The task is to find, among 11 crystals that contain sodium, a crystal whose mean nearest-neighbour distance is 2.8884 Å within 0.0400 Å. I run WC in SIESTA for one candidate after another. The mean atomic mass is known for all candidates. The table below shows it.

```
candidate,structure,mean atomic mass (u)
NaInO,P4/mmm,51.3
KNaGa2O4,P-1,33.2
BaNaRePbO6,F-43m,65.0
KNaGeAs2,Ima2,56.9
Na2HgSI,P4/mmm,81.1
Na4LiF5,R-3m,19.4
Na7AgO4,R-3m,27.7
NaCd,Pmmn,67.7
NaLiS2,P6_3/mmc,23.5
NaZnSb,P4/nmm,70.0
Na4MgAg,I422,37.4
```

For crystals that contain sodium, a higher mean atomic mass has mostly gone with a larger mean nearest-neighbour distance in earlier results, and this guides my choice.

1. Starting with KNaGa2O4, I find 2.1378 Å.
2. The result is below the target. I therefore choose NaZnSb, with a higher mean atomic mass of 70.0 u, and get 2.9097 Å.

It matches the target of 2.8884 Å within the tolerance, so this is the crystal I was looking for.